Among 8 crystals that contain thorium, a crystal with a transverse speed of sound of 2.508 km/s, within 0.060 km/s, was sought by calculating the transverse speed of sound of one candidate after another with PBEsol in VASP. The table below lists the candidates together with their mean nearest-neighbour distance, taken from earlier calculations.

| candidate | structure | mean nearest-neighbour distance (Å) |
|---|---|---|
| ThPb3 | Cu3Au type | 3.42 |
| ThZn2 | P6/mmm | 2.78 |
| ThZrTiO6 | Cm | 2.00 |
| ThBi | NiAs type | 3.24 |
| ThCs2F6 | P-62m | 2.47 |
| ThC | rock salt | 2.65 |
| ThSn3 | Cu3Au type | 3.32 |
| ThHfSi2O8 | I-4m2 | 1.74 |

For crystals that contain thorium, earlier calculations indicate that the transverse speed of sound is mostly lower where the mean nearest-neighbour distance is larger. The search made use of this.

The initial candidate, ThBi, has a calculated transverse speed of sound of 1.558 km/s. This is too low, so a crystal with a smaller mean nearest-neighbour distance is taken next: ThCs2F6, with a mean nearest-neighbour distance of 2.47 Å. It gives 1.735 km/s. Since the value falls short of the target, the next candidate is ThHfSi2O8, whose mean nearest-neighbour distance is smaller at 1.74 Å. Its result is 3.368 km/s. A straight line through the last two results puts the target at a mean nearest-neighbour distance of about 2.12 Å. Of the remaining candidates, ThZrTiO6 comes closest with 2.00 Å, and it gives 3.071 km/s. The search ended without a match. Taken together, the results and the rule that guided the search place the sought crystal at a mean nearest-neighbour distance between 2.00 Å and 2.47 Å, yet none of the remaining candidates falls within that interval. The closest value obtained was that of ThZrTiO6, at 3.071 km/s.